Screening of crystals that contain platinum by density of states near the Fermi level

The aim is to find, among 14 crystals that contain platinum, one with a density of states near the Fermi level of 0.319 states/eV per atom within 0.020 states/eV per atom. Candidates are calculated one after the other with PBE in GPAW.

For each candidate, the mean nearest-neighbour distance from earlier calculations is given in the table.

```
candidate              mean nearest-neighbour distance (Å)
Al2NiPt (Pmn2_1)                                    2.5125
PtGe2 (Pnnm)                                        2.5332
PtSn2 (fluorite)                                    2.8333
Pt4Si3Ge (R3m)                                      2.5160
Cu6PtRh (P-6m2)                                     2.6082
NiPdPt2Ge4 (Pm)                                     2.4701
MnPtSi (half-Heusler)                               2.5191
AgPtRu4 (P4/mmm)                                    2.5562
MnInPt (P6_3/mmc)                                   2.7202
YPt3 (Cu3Au type)                                   2.9134
BaPtSb (P-6m2)                                      2.9835
Ga2Pt (P4/mmm)                                      2.5551
HfPtGe2 (Pmn2_1)                                    2.6466
CoPtSi4 (P4/mmm)                                    2.3692
```

Since earlier results for crystals that contain platinum mostly pair a larger mean nearest-neighbour distance with a higher density of states near the Fermi level, the candidates are chosen accordingly.

The first candidate is HfPtGe2, with a density of states near the Fermi level of 0.386 states/eV per atom.

The result exceeds the target. The next candidate therefore has a smaller mean nearest-neighbour distance: Cu6PtRh (2.6082 Å), which gives 0.575 states/eV per atom.

Contrary to the rule of thumb, Cu6PtRh lies further from the target. The mean nearest-neighbour distance alone does not decide the result, and the search goes on. Being above the target, this calls for a smaller mean nearest-neighbour distance. NiPdPt2Ge4, at 2.4701 Å, gives 0.310 states/eV per atom.

This crystal meets the target of 0.319 states/eV per atom within the tolerance, and the search stops.